## Ni2SiGe (P2_1/m): the biaxial strain in the (100) plane at which a target density is reached

For Ni2SiGe (P2_1/m), the biaxial strain in the (100) plane is to be found at which the density comes to 7.20 g/cm³, with a tolerance of 0.01 g/cm³. The runs are done with PBEsol in VASP. No settings other than -1.6, -0.8, 0, +0.8 and +1.6 % are accessible for the runs.

A starting run at -1.6 % yields 7.35 g/cm³. Because stretching a crystal usually lowers its density, a value that is too high indicates on which side the next setting should lie. The setting 0 % was taken and yielded 7.26 g/cm³.

The last two runs are joined by a straight line, which meets the target at about +1.07 %. The nearest setting, +0.8 %, gives 7.20 g/cm³. With this, the target of 7.20 g/cm³ is met within the tolerance, and the search is ended.